## On the pressure required for a chosen lattice parameter b in In3Ag3Sn2 (Pmm2)

For In3Ag3Sn2 (Pmm2), we seek the pressure that yields a lattice parameter b of 6.35 Å to within 0.01 Å, by means of r2SCAN calculations in VASP 6.6.1. The search is restricted to the discrete settings 0, 1, 2 and 4 GPa.

The first calculation, at 4 GPa, gives 6.07 Å. The present value is too low. Because pressure usually shortens the lattice parameters, the appropriate next setting is 2 GPa, and this yields 6.20 Å. From a linear estimate through the last two points, the target should lie at roughly -0.3 GPa. At 0 GPa, the closest available setting, we obtain 6.35 Å. The result agrees with 6.35 Å to within the tolerance, so the search ends here, after three runs in total.